We look for the pressure that brings the maximum zone-centre phonon frequency without LO shift of MgCu2 (cubic Laves) to 348.7 cm⁻¹ (tolerance 5.0 cm⁻¹), calculating with PBEsol in Quantum ESPRESSO 7.5. Only a fixed set of settings can be run here: 0, 5, 10, 15 and 20 GPa.

At 0 GPa, the result is 319.6 cm⁻¹. Too low on the first run, at the edge of the range. Only one direction is left to search. With 5 GPa, the result is 350.0 cm⁻¹. That is within the tolerance, so the search stops here.